Finding the biaxial strain in the (010) plane that gives Y2ScNbO7 (Cm) a chosen in-plane stress

The question is this. At what biaxial strain in the (010) plane does the in-plane stress of Y2ScNbO7 (Cm) reach 2.2 GPa, within 0.4 GPa? We answer it with PET-OMAD-S calculations in UPET. Only a fixed set of settings is allowed: -2.4, -1.2, +1.2 and +2.4 %.

To begin, we take -2.4 %. This yields -4.0 GPa.

The current value is too low. It is known that more stretching needs more tensile stress. This points towards +1.2 %, which gives 2.0 GPa.

That is close enough to 2.2 GPa. The search stops after two runs.